Which of 9 crystals of space group Pmn2_1 has an effective hole mass of 1.76 mₑ, within 0.07 mₑ? I calculate the effective hole mass with r2SCAN in VASP 6.6.1, one candidate at a time. For the structures, I used the result of a relaxation with PBEsol done before these runs. For each candidate, the minimum direct gap from earlier calculations is:

| candidate | minimum direct gap (eV) |
|---|---|
| RbNaLi2O2 | 2.105 |
| FeTeS | 0.825 |
| SnSiO4 | 2.731 |
| CdPbSe2 | 1.331 |
| RuAsP | 1.018 |
| BaSrO4 | 3.265 |
| HfGeO4 | 2.738 |
| MgZnSe2 | 2.547 |
| In2PBr | 1.516 |

The choice follows what earlier results show for crystals of space group Pmn2_1, namely that the effective hole mass tends to rise with the minimum direct gap.

First I calculate In2PBr and get 0.42 mₑ. The result is below the target. Next is HfGeO4, with a larger minimum direct gap of 2.738 eV, which gives 1.74 mₑ. HfGeO4 meets the target with 1.74 mₑ, after two runs.